## Finding a crystal with a chosen ionisation energy among films with (110) faces that contain nitrogen

Which of 12 films with (110) faces that contain nitrogen has an ionisation energy of 4.62 eV, within 0.20 eV? We calculate the ionisation energy one candidate at a time with r2SCAN in VASP. The table below gives the mean nearest-neighbour distance of each candidate, taken from earlier calculations.

| candidate | crystal structure | film | mean nearest-neighbour distance (Å) |
|---|---|---|---|
| NbN(110) | I4_1md | 5.1 Å | 2.1149 |
| Si2N2O(110) | Cmc2_1 | 14.2 Å | 1.6522 |
| Al3As2N(110) | – | 12 Å, N at the surface | 2.1917 |
| BN(110) | zinc blende | 7.6 Å | 1.5111 |
| CuSi2N3(110) | Cmc2_1 | 4.7 Å | 1.7136 |
| GaN(110) | rock salt | 10.5 Å | 2.0419 |
| CuPN2(110) | I-42d | 7.7 Å | 1.7068 |
| Al2InN3(110) | Cmc2_1 | 4.9 Å | 1.8723 |
| ScInN2(110) | P4/mmm | 9.1 Å | 2.2321 |
| Sc2Ga3N5(110) | – | 8 Å, Sc at the surface | 2.0750 |
| Al2Ga3N5(110) | – | 8 Å, Al at the surface | 1.9851 |
| SiN2(110) | Pa-3 | 6.3 Å | 1.5948 |

For films with (110) faces that contain nitrogen, earlier results indicate that the ionisation energy is mostly lower where the mean nearest-neighbour distance is larger, and the search made use of this. The first candidate is Si2N2O(110), whose ionisation energy comes out as 6.93 eV. The result is above the target, so NbN(110), with a larger mean nearest-neighbour distance of 2.1149 Å, is calculated next and gives 2.96 eV. A linear estimate from the last two results places the target near a mean nearest-neighbour distance of 1.9214 Å, so we take Al2InN3(110), the closest remaining candidate at 1.8723 Å, which yields 5.11 eV. From the last two results, a linear estimate suggests a mean nearest-neighbour distance of about 1.9276 Å. Among the remaining crystals, Al2Ga3N5(110) (1.9851 Å) lies nearest and gives 4.66 eV. Its value matches the target of 4.62 eV within the tolerance, so this crystal is the one the search was looking for.